The biaxial strain in the (001) plane at which the minimum direct gap of AlGaO3 (Cm) equals 3.31 eV within 0.02 eV is sought. Calculations are carried out with PBE in VASP. Runs are possible at the following settings only: -3, -2, -1 and 0 %.

Starting at 0 %, the first result is 3.07 eV.

The first run was made at the extreme setting of the range, and the value obtained there was too low. Only settings on one side remain, so -2 % is run next. It gives 3.31 eV. With this result inside the tolerance, the search is complete after two runs.